The band gap of crystals that contain phosphorus and the search for a wanted value

The aim of this search is to find which of 13 crystals that contain phosphorus has a band gap of 1.87 eV, within 0.10 eV. The band gap is calculated with HSE06@PBE in GPAW for one candidate at a time. The geometries were taken from an earlier relaxation with PBEsol. The table below lists the candidates together with their mean atomic mass, which is already known.

| candidate | structure | mean atomic mass (u) |
|---|---|---|
| Al4As3P | Pm | 45.5 |
| AlGa7SbAs5P2 | Pm | 67.1 |
| MgAgPO4 | Cmcm | 32.4 |
| Al2GaSbP2 | P3m1 | 51.2 |
| Al2B2AsP3 | Amm2 | 30.4 |
| BaSnP2O8 | C2/m | 37.2 |
| Ga3P2N | Cc | 47.5 |
| Ga2InAs2P | Imm2 | 72.5 |
| Al2GaSb2P | P3m1 | 66.4 |
| ZnPdP4 | Pc | 49.3 |
| BaSrLi2P2 | Imm2 | 50.1 |
| Nb4As3PO16 | P1 | 36.8 |
| YPS4 | I-4 | 41.4 |

Earlier results suggest a useful rule for crystals that contain phosphorus: where the mean atomic mass is higher, the band gap is mostly smaller. The search followed this rule in choosing candidates.

For Al2GaSb2P, the first candidate, the band gap is 0.72 eV. Since the result lies below the target, the next candidate should have a lower mean atomic mass. This is Al2GaSbP2, with 51.2 u, and its calculation gives 0.80 eV. This is too low, so a crystal with a lower mean atomic mass is tried next: YPS4, whose mean atomic mass is 41.4 u. It gives 2.52 eV. A linear estimate from the two most recent results places the target near a mean atomic mass of 45.1 u. Among the crystals left, Al4As3P, with 45.5 u, is closest and yields 2.32 eV. The last two results define a straight line that reaches the target at a mean atomic mass of about 54.7 u. Of the candidates not yet calculated, BaSrLi2P2 (50.1 u) is closest, and its result is 1.84 eV. This crystal therefore meets the target of 1.87 eV, and no further candidates need to be examined.